Search of films that contain nitrogen for a wanted work function

Here the task is to pick, out of 12 films that contain nitrogen, one whose work function is 2.35 eV, within 0.08 eV. Each candidate is run separately with PBE in GPAW 26.7.0. Here is the mean nearest-neighbour distance for each candidate, taken from earlier calculations:

| candidate | crystal structure | film | mean nearest-neighbour distance (Å) |
|---|---|---|---|
| TaNbN(100) | P4/nmm | 4.7 Å | 2.079 |
| Ti2CN(110) | P4/mmm | 6.4 Å | 2.097 |
| ZrHfN2(110) | P4/mmm | 6.9 Å | 2.217 |
| AlWN2(11-20) | P3m1 | 4.5 Å | 1.879 |
| ZrN(001) | rock salt | 11.5 Å | 2.248 |
| WSiN2(11-20) | P3m1 | 5.8 Å | 1.842 |
| ScBN2(001) | C2/m | 9.9 Å | 1.657 |
| Ti2NCl(11-20) | P-6m2 | 9.0 Å | 2.172 |
| Ti2CrN3(10-10) | P-3m1 | 7.8 Å | 1.945 |
| TaNbN2(11-20) | P-6m2 | 6.0 Å | 2.072 |
| Cr2W3N5(11-20) | – | 7 Å, Cr at the surface | 2.098 |
| HfNbCN(110) | P4/mmm | 6.7 Å | 2.191 |

Earlier results for films that contain nitrogen show that those with a larger mean nearest-neighbour distance mostly have a smaller work function, which helps guide the choice.

A first run on WSiN2(11-20) yields 4.75 eV.

To bring the value down, ZrN(001) is next, as its mean nearest-neighbour distance is larger (2.248 Å). The result is 2.32 eV.

It falls within the tolerance, so the crystal has been found.